**Locating a crystal of required Young's modulus among crystals of space group P4/mmm**

A crystal is sought among 8 crystals of space group P4/mmm whose Young's modulus lies within 7 GPa of 46 GPa. The candidates are calculated in turn with r2SCAN+rVV10, run in VASP.

The table below gives the mean nearest-neighbour distance of every candidate, taken from earlier calculations.

```
candidate  mean nearest-neighbour distance (Å)
MgSnSe2                                 2.8795
BaGaO2F                                 2.1473
HgPbTe2                                 3.1448
BaPbBi2                                 3.5914
MgSnTe2                                 3.0734
YScN2                                   2.3528
BaScO2F                                 2.2496
HgCdTe2                                 3.0269
```

For crystals of space group P4/mmm, earlier results suggest that a larger mean nearest-neighbour distance usually comes with a lower Young's modulus, so the choice follows that trend.

1. The first candidate is BaGaO2F. Its Young's modulus comes out as 223 GPa.
2. This is too high, so a crystal with a larger mean nearest-neighbour distance is taken next: HgCdTe2, with 3.0269 Å. It gives 61 GPa.
3. From a linear estimate, the target corresponds to a mean nearest-neighbour distance of roughly 3.1083 Å. We therefore calculate MgSnTe2, whose mean nearest-neighbour distance of 3.0734 Å is nearest to this, and obtain 75 GPa.
4. Against the rule of thumb, MgSnTe2 lies further from the target than the previous candidate. Factors other than the mean nearest-neighbour distance also play a part. The search continues. Since the value exceeds the target, we turn to a crystal with a larger mean nearest-neighbour distance, HgPbTe2 (3.1448 Å). Its result is 46 GPa.

Since this value is within the tolerance of the target, the crystal is the one sought, found after four runs.